Target: a volume per atom of 17.172 Å³ for Ti (P6/mmm), within 0.008 Å³. Parameter: strain along [11-20] under uniaxial stress. Method: PBE in the unnamed code. Runs are limited to -0.5, 0, +0.5 and +1 %.

The first run, at 0 %, gives 17.147 Å³. The current result is too low. Since stretching a crystal usually gives it more volume, the next run uses +0.5 %, on the side this indicates. It gives 17.189 Å³. No setting satisfies the tolerance. The neighbouring settings 0 % and +0.5 % bracket the target of 17.172 Å³, and of these +0.5 % comes closest, with 17.189 Å³. Interpolating linearly between them places 17.172 Å³ at about +0.30 %.